We search 11 films with (110) faces for an ionisation energy of 4.78 eV, within 0.10 eV. Each candidate is calculated in turn with r2SCAN in VASP 6.6.1. The crystal structures had been relaxed with PBEsol before these calculations. The band gap of each candidate is known from earlier calculations. The values are listed below.

| candidate | crystal structure | film | band gap (eV) |
|---|---|---|---|
| CdGeAs2(110) | I-42d | 8.4 Å | 0.732 |
| Na2Mg2SbAs(110) | Pmma | 9.0 Å | 1.353 |
| Al5Ga2N7(110) | – | 11 Å, Ga at the surface | 2.885 |
| AlSb(110) | zinc blende | 8.7 Å | 0.929 |
| MgSiAs2(110) | I-42d | 12.6 Å | 1.183 |
| AlN(110) | zinc blende | 9.3 Å | 3.110 |
| CsKCl2(110) | – | 9 Å, Cs at the surface | 4.677 |
| BN(110) | – | 8 Å, B at the surface | 3.062 |
| Y2Sc3N5(110) | I4/mmm | 7.0 Å | 0.564 |
| Lu2Si2O7(110) | C2/m | 15.9 Å | 4.714 |
| InSb(110) | – | 9 Å, Sb at the surface | 0.973 |

The choice follows a trend seen in earlier results for films with (110) faces. Those with a larger band gap mostly have a higher ionisation energy.

We start with MgSiAs2(110). The calculated ionisation energy is 5.49 eV. The value exceeds the target. A smaller band gap is called for. Y2Sc3N5(110) has 0.564 eV and gives 3.31 eV. By a straight line through the last two results, the target needs a band gap of about 0.981 eV. We pick InSb(110), whose band gap of 0.973 eV is closest. It gives 4.74 eV. This is the crystal that was looked for. The search took three runs.